The pressure that brings the lattice parameter a of CoRuSi2 (P4mm) to 3.0151 Å ± 0.0030 Å is sought, using PBEsol in VASP. Calculations can be set up at 0, 3, 6, 9 and 12 GPa and at no other settings.

A first calculation at 0 GPa yields 3.0522 Å. Pressure usually shortens the lattice parameters. As the value is too high, 3 GPa is the next setting to try. It gives 3.0386 Å. A straight-line estimate gives about 8.2 GPa. The nearest setting, 9 GPa, yields 3.0136 Å. The result lies within the tolerance, and no further runs are needed.